Target change in volume per atom of Ti2GeC (P6_3/mmc): scan in pressure

Target: change in volume per atom of Ti2GeC (P6_3/mmc) equal to -4.56 % (tolerance 0.30 %). Varied: pressure. Method: MACE-MPA-0, MACE 0.3.16. Calculations are available only at 3, 6, 9 and 12 GPa.

Run 1: 3 GPa, result -1.94 %. 6 GPa is run second. The first run used an extreme setting and gave too high a value, which leaves only settings on one side. The value for 6 GPa is -3.60 %. From the last two points, a straight line predicts the target at about 7.7 GPa. Running at 9 GPa, the nearest available value, gives -5.08 %. Between 6 GPa and 9 GPa, which are neighbours in the set of settings, the result crosses -4.56 % without coming within the tolerance. Closest: 9 GPa, -5.08 %. Estimated position of -4.56 % by linear interpolation: about 7.9 GPa.